Calculations with VASP at the PBEsol level are used to find the share of In replaced by Al at which In2O3 (R-3c) has a mean nearest-neighbour distance of 1.93 Å ± 0.01 Å. Calculations are available only at 0, 25, 50, 75 and 100 %.

The first run, at 75 %, gives 1.90 Å. Since the result falls short of the target and one run cannot show the trend, 100 % is tried next. Result: 1.86 Å.

Fitting a straight line to the last two results puts the target near 56 %. The run at 50 %, the closest available setting, gives 1.93 Å. This is within the tolerance, and the search ends.